Calculations with PBE in the unnamed code are used to identify, among 13 crystals that contain gallium, a crystal with a volume per atom of 41.8 Å³, within 1.0 Å³. Candidates are taken one at a time. For each candidate, the mean atomic mass is known in advance. The values are:

```
candidate          mean atomic mass (u)
GaAl3As4 (Pm)                      56.3
GaBiTe2Se (I-4m2)                 122.6
Ga2As3 (P3m1)                      72.8
GaN (P-3m1)                        41.9
Ga2S (P6/mmm)                      57.2
Ga4P (Im-3m)                       62.0
Ga2H (Pn-3m)                       46.8
AlGa2N3 (P3m1)                     34.7
GaBiSe4 (P4mm)                     99.1
ScGa2N3 (Immm)                     37.7
GaIn3P4 (Pm-3m)                    67.3
AlGa5N6 (P4/mmm)                   38.3
ZrGaH3 (P6/mmm)                    32.8
```

Among crystals that contain gallium, earlier calculations indicate that those with a higher mean atomic mass generally also have a larger volume per atom, and the selection was made on this basis.

The first candidate is Ga4P, with a calculated volume per atom of 21.1 Å³. To raise the result, a candidate with a higher mean atomic mass is selected: GaBiTe2Se (122.6 u), giving 41.0 Å³. This crystal is therefore the one sought.